Using PBE in VASP 6.6.1, the biaxial strain in the (010) plane was adjusted from run to run to bring the in-plane stress of FeNiPdPt (Pmmm) to -3.23 GPa, within 0.60 GPa. The available settings are limited to -2.4, -1.2, +1.2 and +2.4 %.

The search begins at +1.2 %, which yields 2.70 GPa. The value so far is too high. Since more stretching needs more tensile stress, the next run used -2.4 %, which gave -6.86 GPa.

A straight line through the last two runs reaches the target at about -1.0 %. The nearest available setting is -1.2 %, which gives -3.14 GPa. This is within the tolerance of the target, so the search ends here.